Which of the crystals that contain aluminium has the wanted formation energy

Our goal is a formation energy of -0.519 eV/atom, within 0.030 eV/atom, among 9 crystals that contain aluminium. We run LDA in VASP on one candidate at a time.

From earlier calculations we already know the mean nearest-neighbour distance of every candidate. The values are collected here:

```
candidate           mean nearest-neighbour distance (Å)
Al3B3As2N4 (Cm)                                    1.66
Al7Pd3 (Im-3m)                                     2.54
Al2AsP (R-3m)                                      2.54
AlNi3 (Cu3Au type)                                 2.46
KAlRu2O6 (Imm2)                                    1.90
Al2AsP (Pmn2_1)                                    2.38
Al2PdSn2 (P-3m1)                                   2.69
Ga3AlN4 (Cm)                                       1.91
Al8Cu3Rh (C2)                                      2.47
```

Among crystals that contain aluminium, a larger mean nearest-neighbour distance mostly goes with a higher formation energy, according to earlier results. That helps us decide which candidate to try. For Al8Cu3Rh, the first crystal we try, the result is -0.323 eV/atom. Since the result is too high, the next candidate should have a smaller mean nearest-neighbour distance. We take Al2AsP (Pmn2_1) (2.38 Å) and get -0.531 eV/atom. This is the crystal we were looking for, so the search stops here.